Selecting crystals of space group R3m by effective electron mass

For 11 crystals of space group R3m, the question is which one has an effective electron mass of 0.59 mₑ within 0.05 mₑ. Runs use PBE with CP2K 2026.2, one crystal at a time. For each candidate, the band gap is known from earlier calculations:

```
candidate   band gap (eV)
CsRbICl             3.779
Al2Ga2BP5           0.772
Li3NbTe3S           1.458
Li2ZrAlBO6          3.063
Zr2Rh2BiSb          1.222
Al5Sb2As3           0.498
Al4GaP5             1.644
Mg5Zn3S8            0.634
YAlN2               1.794
CaZnAsI             1.083
YGaN2               0.969
```

Within crystals of space group R3m, earlier data link a larger band gap with a larger effective electron mass in most cases. This guides the choice, and the rule is not applied beyond crystals of space group R3m.

Al4GaP5 comes first and gives 0.35 mₑ. Below target, so a larger band gap is needed. YAlN2, at 1.794 eV, gives 0.24 mₑ. With YAlN2, the result moved the wrong way despite its band gap. Other factors play a part, and the search goes on. The next candidate, Li2ZrAlBO6, has a larger band gap of 3.063 eV and gives 0.56 mₑ. With this result the crystal meets the target of 0.59 mₑ, after three runs in all.